Among 12 films with (001) faces, which has an electron affinity of 3.560 eV? We accept a deviation of 0.090 eV. The electron affinity comes from HSE06@PBE calculations in GPAW, one candidate at a time. The structures were relaxed beforehand with r2SCAN.

We already know the band gaps from earlier calculations. They are:

```
candidate       crystal structure    film  band gap (eV)
PbTe(001)               rock salt  12.9 Å          1.438
LuAgSe2(001)           P2_12_12_1  20.1 Å          2.235
CaSe(001)               rock salt   8.8 Å          3.440
MgO(001)                rock salt  10.5 Å          5.203
HfSe2(001)                 P2_1/c   6.6 Å          2.275
AlAs(001)                    Pa-3   3.5 Å          2.627
MgF2(001)                    Pa-3   9.9 Å          7.927
ZnSb(001)                    Pbca   4.0 Å          1.275
MgSe(001)               rock salt  16.3 Å          2.782
PbSe(001)               rock salt   9.2 Å          1.244
Na4ZnCdS4(001)               I222  16.3 Å          3.119
MgC2(001)                  I4/mmm  11.2 Å          3.546
```

For films with (001) faces, earlier results show that a larger band gap mostly goes with a smaller electron affinity. This guides the choice.

PbTe(001) is tried first. Its electron affinity is 3.374 eV. The result falls short of the target, so a smaller band gap is needed. PbSe(001) has 1.244 eV and gives 3.533 eV. So this crystal is the one. The search took two runs.